Screening crystals that contain zinc for a wanted value of refractive index at 589 nm with excitons

Problem: which of 8 crystals that contain zinc has a refractive index at 589 nm with excitons of 2.100, within 0.008? I calculate the refractive index at 589 nm with excitons with HSE06+BSE in VASP, one candidate at a time. I took the crystal structures from earlier relaxations with r2SCAN.

The mean atomic mass of each candidate is already known and listed below.

| candidate | mean atomic mass (u) |
|---|---|
| KZnF3 (cubic perovskite) | 32.29 |
| ZnCd2C3N6 (C2/m) | 34.19 |
| ZnSiO3 (R3c) | 28.29 |
| MgZn2O3 (Cmc2_1) | 33.84 |
| SrZnO2 (Cmcm) | 46.25 |
| ZnGeO3 (R3c) | 37.20 |
| Mg3Zn2O5 (Immm) | 28.37 |
| ZnSnO3 (R3c) | 46.42 |

In earlier results for crystals that contain zinc, the refractive index at 589 nm with excitons is mostly higher when the mean atomic mass is higher. This tells me which candidate to try.

I begin with SrZnO2 and get a refractive index at 589 nm with excitons of 2.062. Since that falls short, I pick ZnSnO3, with the higher mean atomic mass of 46.42 u. Its result is 2.099. This is the crystal I was looking for, found after two runs.